### Screening films that contain antimony for a target electron affinity

In this exercise we look among 9 films that contain antimony for one with an electron affinity of 3.61 eV, within 0.02 eV. The electron affinity is calculated for one candidate at a time with PBE+D3(BJ) in SIESTA. The crystal structures used here had been relaxed beforehand with PBE. From earlier calculations we know the band gap of each candidate, and these values are collected in the table that follows.

| candidate | crystal structure | film | band gap (eV) |
|---|---|---|---|
| Al4SbAsP2(010) | Cm | 6.1 Å | 0.2 |
| Ga4InSb5(11-20) | R3m | 8.9 Å | 0.7 |
| GaAlSb2(010) | Pmc2_1 | 15.2 Å | 0.7 |
| Al2Ga3Sb5(100) | I-4m2 | 8.8 Å | 0.7 |
| GaIn2Sb2As(010) | Cm | 6.7 Å | 0.4 |
| AlGa2Sb2As(010) | Imm2 | 8.6 Å | 0.8 |
| Ga5Sb2As3(010) | Cm | 4.2 Å | 1.3 |
| Sb4Te5Se(010) | Cm | 8.5 Å | 0.9 |
| In4SbAs3(11-20) | P3m1 | 8.9 Å | 1.0 |

The choice of candidates is guided by earlier results for films that contain antimony, in which a larger band gap mostly comes with a smaller electron affinity. The first candidate is AlGa2Sb2As(010), and the calculation gives 3.74 eV. Because the value is above the target, we look for a larger band gap and take Sb4Te5Se(010) (0.9 eV). Its result is 3.93 eV. The rule of thumb fails for Sb4Te5Se(010), whose result lies further from the target than before. The band gap alone does not settle the matter, and we carry on. Since we are above the target, the next candidate should have a larger band gap. We choose Ga5Sb2As3(010), whose band gap is 1.3 eV, and get 3.61 eV. With this result the search is over, because this crystal is the one being sought.